We ask at which strain along [100] under uniaxial stress the volume per atom of Sr2H2BrCl (P4mm) reaches 19.865 Å³, within 0.010 Å³, and answer this with PBEsol calculations in GPAW. Runs are available at -1.6, -0.8, 0, +0.8 and +1.6 % and at no other settings.

Beginning at +1.6 %, we find 19.967 Å³. The value so far is too high. Since stretching a crystal usually gives it more volume, the next run moved to 0 %, which gave 19.859 Å³. The result falls within the tolerance, so this setting is the one we keep.